**Which biaxial strain in the (0001) plane gives the wanted maximum zone-centre phonon frequency without LO shift for CaCd2P2 (P-3m1)**

The maximum zone-centre phonon frequency without LO shift of CaCd2P2 (P-3m1) should come to 248.22 cm⁻¹, within 0.70 cm⁻¹. I search over the biaxial strain in the (0001) plane, with PBEsol in VASP. Runs are possible at -1.2, 0, +1.2 and +2.4 % only.

First run, at 0 %: 253.81 cm⁻¹. The result is too high. With only one point I do not know which way to move, so I run +2.4 %: 248.38 cm⁻¹. This result is within the tolerance, so no further runs are needed.